Calculations with HSE06@PBE, carried out in GPAW, are used to find the pressure that brings the minimum direct gap of CaZn2P2 (P-3m1) to 2.08 eV, within 0.02 eV. Relaxed structures served as input, obtained beforehand with PBEsol. The data cover the settings 0, 5, 10 and 20 GPa and no others.

The search begins at 20 GPa, with a result of 2.28 eV.
Too high a value at the very first setting, which lies at one end of the range, leaves settings on one side only. Of these, 10 GPa is tried next and gives 2.17 eV.
On a straight line through the previous two results the target falls at about 1.8 GPa. Running at 0 GPa, the nearest setting, gives 1.93 eV.
The last two runs, joined by a straight line, point to roughly 6.3 GPa. 5 GPa is the closest setting available and yields 2.07 eV.
With that, the result lies within the tolerance, and the search stops after four runs.

The runs described above are listed below in the order in which they were made.

```
pressure (GPa),minimum direct gap (eV)
20,2.28
10,2.17
0,1.93
5,2.07
```